Finding a crystal with a given density of states at the Fermi level among crystals that contain selenium

We look for a crystal among 8 crystals that contain selenium whose density of states at the Fermi level is 1.425 states/eV per atom, to within 0.040 states/eV per atom. Candidates are calculated one by one with PBE in FLEUR. The crystal structures were relaxed beforehand with a different method, PBEsol. The following table lists the known mean atomic mass of each candidate.

<table>
<tr><th>candidate</th><th>mean atomic mass (u)</th></tr>
<tr><td>LiVSe2 (R-3m)</td><td>54</td></tr>
<tr><td>LuSe (wurtzite)</td><td>127</td></tr>
<tr><td>LuSe (rock salt)</td><td>127</td></tr>
<tr><td>LuSe (zinc blende)</td><td>127</td></tr>
<tr><td>MoSe3 (ReO3 type)</td><td>83</td></tr>
<tr><td>NaVSe2 (R-3m)</td><td>58</td></tr>
<tr><td>HfFeSe (half-Heusler)</td><td>104</td></tr>
<tr><td>LuSe (NiAs type)</td><td>127</td></tr>
</table>

Among crystals that contain selenium, a higher mean atomic mass has mostly gone with a lower density of states at the Fermi level in earlier results. We use this to pick the next candidate.

Starting with MoSe3, we obtain 0.808 states/eV per atom. Since the value falls short of the target, LiVSe2 was taken next because of its lower mean atomic mass of 54 u. The result is 1.457 states/eV per atom. This crystal is the one the search was for. It took two runs to find it.